I ask at which strain along [0001] under uniaxial stress the basal-plane phonon-limited resistivity at 300 K of ScTe (NiAs type) reaches 59.7 μΩ cm, within 0.2 μΩ cm, and answer this with PBEsol calculations in the unnamed plane-wave code. Calculations were feasible at -2.4, -1.2, 0, +1.2 and +2.4 % and at no other setting.

A first calculation at 0 % results in 57.5 μΩ cm. The value so far falls short of the target. To find the right direction, I make a second run at +1.2 % and find 56.8 μΩ cm. A straight line through the last two runs reaches the target at about -3.8 %. The nearest available setting is -2.4 %, which gives 59.8 μΩ cm. This matches the target of 59.7 μΩ cm within the tolerance, so I stopped the search after three runs.